Take Cs2PbCl6 (Fm-3m). Which biaxial strain in the (001) plane gives it a minimum direct gap of 2.553 eV, to within 0.001 eV? We'll find out by running HSE06 in VASP. One thing to know: the crystal structures came from an earlier relaxation with PBEsol. Runs are possible at -2.4, -1.2, 0, +1.2 and +2.4 %. That's the full list.

Start with 0 %. It comes out at 2.544 eV. We're below the target. Which way to move? One run can't say. So we try +2.4 %, and get 2.553 eV. That is inside the tolerance. We end the search after two runs.